The question was at which biaxial strain in the (100) plane the mean nearest-neighbour distance of SiGeN2O (P2_1) would be 1.7173 Å, with a tolerance of 0.0009 Å. It was answered by runs with PBE in VASP 6.6.1. Only the settings -3, -1.5, 0, +1.5 and +3 % were open to calculation.

The run at -1.5 % came first and gave 1.7023 Å. The value so far was too low. Since stretching a crystal usually moves its atoms apart, the next run used 0 %, which gave 1.7068 Å. The straight line through the two most recent results crossed the target near +3.5 %. At +3 %, the nearest available setting, the result was 1.7172 Å. The target of 1.7173 Å was thereby met within the tolerance, and the search ended after three runs.